Using G0W0@PBE in VASP, candidates from 10 crystals of space group R3m are calculated in turn to find a band gap of 1.750 eV, within 0.200 eV. Relaxation was done separately, with PBE+D3(BJ), ahead of these calculations.

The table gives the mean atomic mass of each candidate, known in advance.

```
candidate,mean atomic mass (u)
BiSbTe3,142.71
Mg2AsBr,50.86
In2TeSe,109.05
GaInSeS,73.89
LiHO,7.98
SbAsTe2S,96.79
ScBiTeSe2,107.90
NaAsNF,32.73
LiLaH2F2,30.98
LiInPCl,47.05
```

Guide for the choice: in earlier results for crystals of space group R3m, mean atomic mass and band gap mostly move in opposite directions, a higher mean atomic mass with a smaller band gap.

1. The first candidate is LiHO. Its band gap comes out as 7.850 eV.
2. That is too high, so the next candidate should have a higher mean atomic mass: ScBiTeSe2, with 107.90 u, which gives 1.085 eV.
3. A linear estimate from the last two results points to a mean atomic mass near 98.08 u. The closest remaining candidate is SbAsTe2S, at 96.79 u, which gives 0.427 eV.
4. Contrary to the rule of thumb, SbAsTe2S moved away from the target, so the mean atomic mass is not all that matters. The search continues. Since the value is too low, GaInSeS is tried next for its lower mean atomic mass of 73.89 u. It gives 1.577 eV.

That matches the target of 1.750 eV within the tolerance. Search done after four runs.